This search looks for a crystal with an in-plane Young's modulus of 54.0 N/m, within 3.0 N/m, among 11 single layers. Each candidate in turn gets an LDA calculation in CP2K 2026.2.

The table below collects the mean nearest-neighbour distance of the candidates from earlier calculations.

<table>
<tr><th>candidate</th><th>mean nearest-neighbour distance (Å)</th></tr>
<tr><td>SbTeCl</td><td>2.8736</td></tr>
<tr><td>AlB3N4</td><td>1.4860</td></tr>
<tr><td>Bi2Se3</td><td>2.8721</td></tr>
<tr><td>InSe</td><td>2.6233</td></tr>
<tr><td>ZnHgCl4</td><td>2.4680</td></tr>
<tr><td>Ga2TeSe</td><td>2.4769</td></tr>
<tr><td>ZrS3</td><td>2.3226</td></tr>
<tr><td>MoSe2</td><td>2.5092</td></tr>
<tr><td>ZrTiS6</td><td>2.2789</td></tr>
<tr><td>GeSn2Se6</td><td>2.6056</td></tr>
<tr><td>SbBrO</td><td>2.5329</td></tr>
</table>

The choice follows a trend in earlier results for single layers: where the mean nearest-neighbour distance is larger, the in-plane Young's modulus is mostly lower.

For the first candidate, AlB3N4, the calculation yields an in-plane Young's modulus of 192.2 N/m. This is too high, so the next candidate has a larger mean nearest-neighbour distance: InSe, at 2.6233 Å. It gives 54.0 N/m. After two runs, InSe reaches 54.0 N/m and so meets the target of 54.0 N/m.